Target: a density of 12.036 g/cm³ ± 0.040 g/cm³ for NbCrW2N4 (P3m1). Runs with PBEsol in the unnamed plane-wave code vary the biaxial strain in the (0001) plane until the target is met. Runs are possible only at -2, -1, 0, +1 and +2 %.

The first try uses 0 % and yields 12.227 g/cm³.

Because stretching a crystal usually lowers its density, a value that is too high calls for a step toward +1 %. That run yields 12.047 g/cm³.

This meets the target of 12.036 g/cm³ within the tolerance, and the search stops.